Question: which of the 10 crystals of space group Pm reaches a band gap of 2.0 eV, within 0.1 eV? It is answered by calculating one candidate at a time with r2SCAN+D3(BJ)-ATM in the unnamed code. All structures come from an earlier relaxation with r2SCAN, a different method. Known in advance is the mean atomic mass of every candidate:

```
candidate   mean atomic mass (u)
HfTi2VO8                      38
Si3Ge2SnN8                    33
Zr3HfSi8                      56
Ca4Cl5F3                      33
TaNbV2O10                     38
ZrTi3O8                       30
Si2Ge3SnN8                    36
Ge5SnN8                       42
Si5SnN8                       27
SiGe4SnN8                     39
```

Earlier results for crystals of space group Pm show that those with a higher mean atomic mass mostly have a smaller band gap. This guides the choice of the next candidate. Starting with Si2Ge3SnN8, the result is 2.7 eV. Too high. Next is SiGe4SnN8, chosen for its higher mean atomic mass of 39 u, and it gives 2.4 eV. By a linear estimate from the last two results, the target lies at a mean atomic mass near 43 u. Closest among the rest is Ge5SnN8, at 42 u, which gives 2.1 eV. This is the crystal that was looked for, so the search ends here.